Which of the crystals of space group P-6m2 that contain sulfur has the maximum zone-centre phonon frequency without LO shift I want?

Here the task is to find, among 10 crystals of space group P-6m2 that contain sulfur, a crystal whose maximum zone-centre phonon frequency without LO shift is 318.84 cm⁻¹, with a tolerance of 8.00 cm⁻¹. Each candidate is calculated separately with PET-OMat-S+D3(BJ), running UPET 0.3.1.

The table below lists the mean atomic mass of each candidate, which is already known.

<table>
<tr><th>candidate</th><th>mean atomic mass (u)</th></tr>
<tr><td>Al2SeS</td><td>41.2</td></tr>
<tr><td>GaTlSeS</td><td>96.3</td></tr>
<tr><td>Sr3Se2S</td><td>75.5</td></tr>
<tr><td>Ga2SeS</td><td>62.6</td></tr>
<tr><td>GaInSeS</td><td>73.9</td></tr>
<tr><td>In2SeS</td><td>85.2</td></tr>
<tr><td>WMo3Se2S6</td><td>68.5</td></tr>
<tr><td>GaInS2</td><td>62.2</td></tr>
<tr><td>Mg3Se2S</td><td>43.8</td></tr>
<tr><td>GaTlS2</td><td>84.6</td></tr>
</table>

For crystals of space group P-6m2 that contain sulfur, I know from earlier results that the maximum zone-centre phonon frequency without LO shift mostly falls as the mean atomic mass rises. Where I need a lower maximum zone-centre phonon frequency without LO shift, I pick a candidate whose mean atomic mass is higher. For Ga2SeS, the first candidate, I find 337.14 cm⁻¹. That is too high, so I turn to a crystal with a higher mean atomic mass: WMo3Se2S6, at 68.5 u. It gives 458.86 cm⁻¹. The result for WMo3Se2S6 moved away from the target, against the rule of thumb, so the mean atomic mass is not all that matters. I carry on with the search. Since the value lies above the target, I choose a crystal with a higher mean atomic mass. This is GaTlSeS (96.3 u), which gives 307.32 cm⁻¹. That is too low, so I turn to a crystal with a lower mean atomic mass: In2SeS, at 85.2 u. It gives 270.84 cm⁻¹. The rule of thumb does not hold for In2SeS, whose result moved away from the target. Evidently the mean atomic mass is not everything. The search goes on. Since the value lies below the target, I choose a crystal with a lower mean atomic mass. This is GaInSeS (73.9 u), which gives 315.61 cm⁻¹. That is within the tolerance, so this is the crystal I was looking for.